The search concerned 16 crystals that contain oxygen. A band gap of 5.0 eV, with a tolerance of 0.2 eV, was to be found, and the candidates were calculated one at a time at the PBEsol+D3(BJ) level with SIESTA.

For each candidate, the mean nearest-neighbour distance was determined in earlier calculations. These values are listed in the following table.

| candidate | mean nearest-neighbour distance (Å) |
|---|---|
| MgZn2O3 (P-3m1) | 2.1024 |
| LaSO (Cmce) | 2.2845 |
| In2Si2O7 (C2/m) | 1.7280 |
| CdSnO3 (R32) | 2.1231 |
| MgCO3 (R-3c) | 1.4563 |
| Al3InO6 (R3) | 1.8945 |
| AlInO3 (P6_3/mmc) | 1.9384 |
| ZnSnO3 (R32) | 2.0317 |
| In2Ge2O7 (C2/m) | 1.8398 |
| Lu2Si2O7 (C2/m) | 1.7355 |
| SrO (rock salt) | 2.5453 |
| KClO3 (P2_1/m) | 1.7659 |
| SiO2 (rutile) | 1.7671 |
| MgSnO3 (R32) | 2.0502 |
| Ca3AsPO8 (R3m) | 1.7767 |
| ZnSnO2 (P2_1/m) | 2.0420 |

Since, for crystals that contain oxygen, a larger mean nearest-neighbour distance has mostly been accompanied by a smaller band gap in earlier results, candidates are chosen with this in view.

The first candidate was Ca3AsPO8, for which a band gap of 4.2 eV was obtained.

The value falls short of the target. Accordingly, In2Si2O7, whose mean nearest-neighbour distance is smaller at 1.7280 Å, was calculated next and yielded 2.7 eV.

The result for In2Si2O7 moved away from the target, contrary to the rule of thumb. The mean nearest-neighbour distance is therefore not the only factor, and the search was continued. Since the last result was too low, a candidate with a smaller mean nearest-neighbour distance was taken. For MgCO3 (1.4563 Å), 4.9 eV was obtained.

This crystal meets the tolerance and is recorded as the result of the search, which required three runs.